Which of 11 crystals of three elements has a volume per atom of 14.009 Å³, within 0.700 Å³? The volume per atom is determined for one candidate at a time with VASP using PBEsol. Listed below is the known mean atomic mass of each candidate crystal.

```
candidate  structure  mean atomic mass (u)
RbAg3Br4       Pm-3m                  91.1
GaInN2          R-3m                  53.1
TiNb6N7         R-3m                  50.2
Sr6HfO8        Fm-3m                  55.5
BaMn2P2        P-3m1                  61.8
ScB3N4          Amm2                  16.7
V10Si3Sn3      P-62m                  59.4
V4AlC3      P6_3/mmc                  33.3
Li3WF6         Fm-3m                  31.9
Cd3Te2S        I-4m2                 104.1
Li2AlPd        F-43m                  36.8
```

Earlier results for crystals of three elements show that those with a higher mean atomic mass mostly have a larger volume per atom, and this trend guided the choice of candidates. The search starts with RbAg3Br4, for which the calculation gives 26.538 Å³. The value lies above the target, which points to a candidate whose mean atomic mass is lower. For TiNb6N7, with 50.2 u, the result is 10.326 Å³. A straight line through the last two points indicates a mean atomic mass of about 59.5 u, and V10Si3Sn3, whose mean atomic mass of 59.4 u is the nearest among the rest, returns 14.681 Å³. This crystal is therefore the one that was sought, and the search ended there.